**Finding the biaxial strain in the (001) plane that gives YSc2In2N5 (Immm) a target minimum direct gap**

For YSc2In2N5 (Immm), the minimum direct gap should come to 0.97 eV, within 0.01 eV. Calculations with PBE in Quantum ESPRESSO determine the biaxial strain in the (001) plane needed. Calculations are available only at the following settings: -0.8, 0, +0.8 and +1.6 %.

The search begins at +1.6 %, with a result of 0.94 eV.

The opening run took the outermost setting and fell short of the target. This leaves a single direction open. Moving to +0.8 % gives 1.01 eV.

The search ends without a match. Settings +0.8 % and +1.6 % are neighbours, and their results enclose the target of 0.97 eV, yet both miss the tolerance. Closest is +1.6 % at 0.94 eV. Linear interpolation places the target near +1.26 %.